Ge (diamond): band gap against thickness of a hydrogen-capped film with (111) faces

Calculations with PBE in the unnamed plane-wave code are used to find a suitable thickness of a hydrogen-capped film with (111) faces for Ge (diamond). The target is a band gap of 0.33 eV. The tolerance is 0.02 eV. Runs are possible only at the following settings: 6.7, 10, 13.3 and 16.6 Å.

A first calculation is made at 16.6 Å. It returns 0.17 eV. The first run used the setting at one end of the range, and its value is too low. Only settings on one side of it remain. The next run uses 10 Å. It gives 0.33 eV. This value lies within the tolerance. The search is complete after two runs.